Screening crystals of space group P6_3/mmc that contain sulfur for a chosen volume per atom

The question is which of 12 crystals of space group P6_3/mmc that contain sulfur has a volume per atom of 25.431 Å³ within 0.400 Å³. To answer it, we calculate the volume per atom with r2SCAN in the unnamed plane-wave code, taking the candidates one by one. The table below lists the mean atomic mass of every candidate, which is known in advance.

```
candidate,mean atomic mass (u)
Na2S,26
Ga2CS,46
BaHfS3,82
BaNiS3,58
BaSnS3,70
LiCuS,34
BaPdS3,68
Zr2SN2,49
Zr2S,72
AlCuS2,39
BaZrS3,65
Ti2S,43
```

Within crystals of space group P6_3/mmc that contain sulfur, earlier results show that a larger volume per atom is mostly found together with a higher mean atomic mass, and we let this guide the choice.

Our first choice is LiCuS, for which we obtain 14.777 Å³. Since the value is too low, the search turns to a higher mean atomic mass, choosing Zr2S (72 u). It gives 20.442 Å³. To raise the result, a candidate with a higher mean atomic mass is selected: BaHfS3 (82 u), giving 25.486 Å³. This crystal thus meets the target of 25.431 Å³ within the tolerance, and the search is complete after three runs.